Screening films with (100) faces for a chosen ionisation energy

Among 10 films with (100) faces, I searched for one with an ionisation energy within 0.10 eV of 5.28 eV, calculating the candidates one at a time with HSE06 in VASP 6.6.1. For the structures I relied on a prior relaxation with r2SCAN.

I start from the band gaps obtained in earlier calculations, which the table below gives for each candidate.

```
candidate       crystal structure    film  band gap (eV)
SrCaTi2O6(100)              I-42m   8.1 Å            3.9
PbHBrO(100)                  Pnma  10.9 Å            3.8
CuBiSeO(100)               P4/nmm   7.8 Å            1.2
WO3(100)                   P4/ncc  13.1 Å            2.3
TlS(100)                   I4/mcm   7.7 Å            2.1
ScTaO4(100)                 I-4m2   3.9 Å            5.8
B2Te5(100)                   I4/m  11.5 Å            1.2
B3P2N(100)                   Imm2   7.5 Å            1.8
In3As2P(100)                I-4m2   6.4 Å            1.1
AlGa4Sb5(100)                Imm2   4.3 Å            1.7
```

I relied on a trend seen in earlier results for films with (100) faces: where the band gap is larger, the ionisation energy is mostly higher as well.

The first candidate is CuBiSeO(100), and its ionisation energy comes out as 4.77 eV. The result lies below the target, so the next candidate was AlGa4Sb5(100), with a larger band gap of 1.7 eV. Its result is 5.33 eV. This crystal is the one I was looking for.